We sought, among 12 crystals of four elements, one with a formation energy of -3.545 eV/atom, within 0.100 eV/atom. The formation energy was calculated for one candidate at a time, using r2SCAN in the unnamed code. The mean atomic mass of each candidate is already known and listed below.

```
candidate   structure  mean atomic mass (u)
Ba2SrTi3O9      P-3m1                    43
Al2In2SbP3       Amm2                    62
ZrNbCN           Pmm2                    53
ZrHfSi2O8        C2/m                    38
HfSi2SnO8        Cmmm                    40
ZrHfTi2S8        Pmm2                    52
TiTaVN3           P-6                    54
KLuZr2O6         Pmm2                    49
YScSi2O7         C2/m                    27
ZnGePbSe4         I-4                    94
MgSc2HfO6          R3                    39
YSc2In2N5        Imm2                    48
```

The choice of the next candidate was based on earlier results for crystals of four elements, in which a higher mean atomic mass mostly accompanies a higher formation energy.

1. Starting with ZnGePbSe4, we obtain a formation energy of -0.439 eV/atom.
2. Next, TiTaVN3 was chosen for its lower mean atomic mass of 54 u, since the previous value was too high. It yields -1.336 eV/atom.
3. Being too high, the value calls for a lower mean atomic mass. For ZrHfSi2O8, with 38 u, the result is -3.138 eV/atom.
4. With the value above the target, we turned to YScSi2O7, whose mean atomic mass is lower at 27 u, giving -3.480 eV/atom.

With this result within the tolerance, the crystal meets the target of -3.545 eV/atom, and no further candidates were examined.